**Finding the pressure that gives Sr2ZrTiO6 (I4/m) its target density**

At which pressure does the density of Sr2ZrTiO6 (I4/m) come to 5.32 g/cm³, within 0.01 g/cm³? We answer this with rigid-ion Morse runs in LAMMPS. We can run the calculations only at 0, 2, 4, 6 and 8 GPa.

The run at 0 GPa gives 5.20 g/cm³. We know that pressure raises the density. With the value too low, the next setting is 4 GPa, and it returns 5.32 g/cm³. That is within the tolerance. The search takes two runs in total.